This entry searches 14 crystals of three elements for one with a density of 4.485 g/cm³, within 0.300 g/cm³. Each candidate is calculated in turn with optB86b-vdW in VASP 6.6.1.

To guide the choice, the mean atomic mass is known for all candidates:

| candidate | mean atomic mass (u) |
|---|---|
| WSiC2 (P3m1) | 59.0 |
| Cd2SO (P3m1) | 68.2 |
| NbWS4 (P-6m2) | 67.5 |
| HfTiC2 (Cmmm) | 62.6 |
| AlIn2As3 (P3m1) | 80.2 |
| Al2PN (P3m1) | 24.7 |
| WMoSi4 (P4/mmm) | 65.4 |
| Al2PN (R3m) | 24.7 |
| AgWO3 (cubic perovskite) | 67.9 |
| Al5RhMo2 (P4/mmm) | 53.7 |
| Sc4Al3Ru (Im-3m) | 45.2 |
| HgGeS (P3m1) | 101.8 |
| AlCuSn (Ima2) | 69.7 |
| TaWC2 (P4/mmm) | 97.2 |

As a guide, earlier results show that crystals of three elements with a higher mean atomic mass mostly have a higher density. The search starts with AgWO3, which gives 9.396 g/cm³. That is too high, so the next candidate has a lower mean atomic mass: Al2PN (P3m1), with 24.7 u. It gives 2.718 g/cm³. A linear estimate based on the last two results gives a mean atomic mass of about 36.1 u. Since Sc4Al3Ru is nearest among those left, at 45.2 u, it is calculated next and gives 4.116 g/cm³. A straight line through the last two results puts the target at a mean atomic mass of about 50.6 u. Of the candidates left, Al5RhMo2 comes nearest, at 53.7 u, and gives 5.976 g/cm³. After four runs, the search ends without a match. The results so far and the rule that guided the search point to a mean atomic mass between 45.2 u and 53.7 u, but none of the untried candidates falls in that range. The closest result was that of Sc4Al3Ru, at 4.116 g/cm³.